We searched for the pressure that brought the minimum direct gap of KMgF3 (cubic perovskite) to 12.521 eV, within 0.040 eV, using G0W0@PBE calculations performed with VASP 6.6.1. Prior to these calculations, the structures were relaxed with PBEsol. The grid of settings comprised 0, 3, 6 and 9 GPa only.

At 0 GPa, the initial calculation yielded 11.743 eV. Since the result from the extreme setting used first was too low, all remaining candidates lay on one side of it. The run with 3 GPa followed and yielded 12.053 eV.

The change was in the right direction but insufficient. Continuing to 6 GPa gave 12.317 eV. According to a linear estimate based on the last two runs, the target lay at about 8.3 GPa. The next run was therefore made at 9 GPa, giving 12.548 eV. The result met the target of 12.521 eV within the tolerance, so no further runs were made.